## Ca2ZnN2 (I4/mmm): setting the density by share of Ca replaced by Ba

Using MACE 0.3.16 with MACE-MPA-0, runs for Ca2ZnN2 (I4/mmm) at different values of share of Ca replaced by Ba are made until the density comes within 0.090 g/cm³ of 3.581 g/cm³. Of all possible settings, only 0, 25, 50, 75 and 100 % can be used in a run.

A first run is made at 25 % and gives 4.030 g/cm³. That is too high, and one run does not show which way to move, so a second run goes at 75 %. It gives 4.917 g/cm³.

Wrong direction. Switching to the other side, 0 % gives 3.544 g/cm³. This meets the tolerance. Search finished.